This example shows how to search for the biaxial strain in the (10-10) plane that brings the band gap of AlN (wurtzite) to 6.388 eV, within 0.007 eV. Each run is a GLLB-SC calculation in GPAW 26.7.0. These calculations start from crystal structures that had been relaxed with another method, namely PBEsol. Runs are possible at -0.5, 0, +0.5 and +1 %, and at no other settings in between or beyond these.

At 0 %, the first run comes out at 6.435 eV. The value is too high, but with only one run we do not yet know which direction to take. A second run at +0.5 % gives 6.390 eV. We have found it: +0.5 % gives 6.390 eV, close enough to 6.388 eV.